### Mean nearest-neighbour distance of Mn3Co3AsP2 (P-62m) as a function of shear strain between [1-100] and [11-20]

For Mn3Co3AsP2 (P-62m), we look for the shear strain between [1-100] and [11-20] at which the mean nearest-neighbour distance equals 2.2906 Å within a tolerance of 0.0010 Å. The answer is found by running PBE calculations in the unnamed code at several settings. The settings available for runs are 0, +2.25, +4.5 and +6.75 %, and each run uses exactly one of them.

At 0 %, the starting point, the calculation yields 2.3056 Å. The search began at one end of the settings, where the result turned out too high. Only one direction was left open after that, and the following run, at +2.25 %, gave 2.2995 Å.

According to a linear estimate based on the last two runs, the target is reached at about +5.5 %. The nearest available setting is +4.5 %, where the result is 2.2911 Å. That result lies close enough to the target of 2.2906 Å, and no further runs were needed.

All of the runs discussed so far are collected in the following table, in the order in which they were made.

| strain (%) | mean nearest-neighbour distance (Å) |
|---|---|
| 0 | 2.3056 |
| 2.25 | 2.2995 |
| 4.5 | 2.2911 |